Search among crystals of space group P4/mmm for a target mean nearest-neighbour distance

This search determines which of 13 crystals of space group P4/mmm reaches a mean nearest-neighbour distance of 2.6472 Å within 0.0300 Å. The mean nearest-neighbour distance is obtained with HSE06 in the unnamed plane-wave code, for one candidate per run. The mean atomic mass of each candidate is already known and is listed below.

| candidate | mean atomic mass (u) |
|---|---|
| Ti2CoW | 84.6 |
| Ta5Mo3 | 149.1 |
| TaMo7 | 106.6 |
| ZnCdO2 | 52.4 |
| Ti2InW | 98.6 |
| Rh2WMo | 121.4 |
| NbCu6Mo | 71.3 |
| La2CuPd | 111.9 |
| SrCaGe2O6 | 36.9 |
| BaNaNb2O6 | 44.2 |
| TaAu3 | 193.0 |
| Ti2NiW | 84.6 |
| HfNbMo2N4 | 64.9 |

Earlier results for crystals of space group P4/mmm show that those with a higher mean atomic mass mostly have a larger mean nearest-neighbour distance. This guides the choice of candidates.

Starting with La2CuPd, the calculation yields a mean nearest-neighbour distance of 3.1853 Å. Above target. Selecting a lower mean atomic mass: BaNaNb2O6, mean atomic mass 44.2 u, result 2.1708 Å. A straight line through the last two results puts the target at a mean atomic mass of about 76.0 u. Of the remaining candidates, NbCu6Mo (71.3 u) comes nearest. It gives 2.5543 Å. The value is too low. Ti2NiW, with its higher mean atomic mass of 84.6 u, is calculated next and yields 2.6685 Å. The result agrees with the target of 2.6472 Å within the tolerance. This crystal is therefore the one sought, found after four runs.